A target formation energy among crystals that contain iodine

Which of these 16 crystals that contain iodine has a formation energy of -1.1561 eV/atom, within 0.0600 eV/atom? We find out by calculating one candidate after another with PBE in Quantum ESPRESSO.

The table lists the volume per atom of every candidate, taken from earlier calculations.

| candidate | volume per atom (Å³) |
|---|---|
| KIO4 (I4_1/a) | 18.7 |
| Na2YAuI6 (Fm-3m) | 43.3 |
| GaCu2IN2 (I-4m2) | 14.1 |
| AlCu2IN2 (I-4m2) | 13.8 |
| BaSrI2F2 (Imma) | 31.2 |
| CsPbICl2 (P4/mmm) | 42.6 |
| RbSnI3 (cubic perovskite) | 49.6 |
| SnIBr (P4/nmm) | 36.7 |
| LiAg2SbI6 (P4/m) | 38.4 |
| CsTlICl (P4mm) | 48.2 |
| KMnI3 (P6_3/mmc) | 39.5 |
| NaPb2IO6 (Fm-3m) | 14.2 |
| CdPbI4 (P4/mmm) | 39.7 |
| CsPbI3 (cubic perovskite) | 52.4 |
| CsSnI3 (cubic perovskite) | 50.1 |
| Cs2TiWI6 (P-3m1) | 39.4 |

Earlier results on crystals that contain iodine link the two properties. Where the volume per atom is larger, the formation energy is mostly lower, and this guides which candidate to try.

1. The first crystal calculated is RbSnI3. Result: -1.0134 eV/atom.
2. Above target. Next is CsPbI3, with a larger volume per atom of 52.4 Å³. Result: -1.1431 eV/atom.

This is the crystal that was sought, with a value matching -1.1561 eV/atom.